### In search of the right pressure: the lattice parameter c of La2HfPbO6 (R-3)

The aim here is to find the pressure at which La2HfPbO6 (R-3) attains a lattice parameter c of 14.1367 Å, to within 0.0200 Å. The answer comes from calculations with r2SCAN, run in VASP. Calculations are available only at the following settings: 0, 1.5, 3 and 6 GPa.

The search begins at 3 GPa, where the result is 14.3796 Å. It is well established that pressure usually shortens the lattice parameters. As the current result was too high, the setting 6 GPa was the sensible next choice, and it returned 14.1403 Å. With this result inside the tolerance, the search is complete after two runs.